For CaSe (rock salt), I'm looking for the biaxial strain in the (001) plane that gives a minimum direct gap of 2.814 eV ± 0.010 eV, using AM05 in ABINIT. The geometries used here were relaxed with PBEsol first. For this check, the available settings are -3, -2, -1 and 0 %, so the answer has to come from one of those.

Starting at -2 % gives 2.741 eV.

The value is below the target, but one run says nothing about the slope. A second run at -1 % gives 2.807 eV. This one is inside the tolerance, and the search ends with two runs.